Using UPET 0.3.1 with PET-OMat-S, 12 crystals that contain sulfur are screened one at a time for a Debye temperature of 358 K, within 8 K. From earlier calculations, the volume per atom of each candidate is:

```
candidate       structure  volume per atom (Å³)
ZnS                P6_3mc                 20.22
GeSnSeS               R3m                 24.71
HgS              wurtzite                 27.01
Zn2Cd2Te2SeS           Pm                 28.71
CdHgS2                R3m                 26.55
TiNbS4             P2_1/c                 19.66
Na3SbSe3S             R3m                 26.46
Hg5TeSe2S2           Imm2                 30.39
HgS           zinc blende                 26.98
InTlCu2Se2S2          P-4                 24.09
Zn4SeS3             P-43m                 21.02
Na8SeS3             Pm-3m                 24.39
```

Among crystals that contain sulfur, a larger volume per atom has mostly gone with a lower Debye temperature in earlier results, and the search uses this as a guide. The first candidate is Zn4SeS3, and its Debye temperature comes out as 330 K. Too low. Moving to a smaller volume per atom, the next candidate is ZnS (20.22 Å³), which gives 358 K. This is the crystal the search was looking for, so it ends here.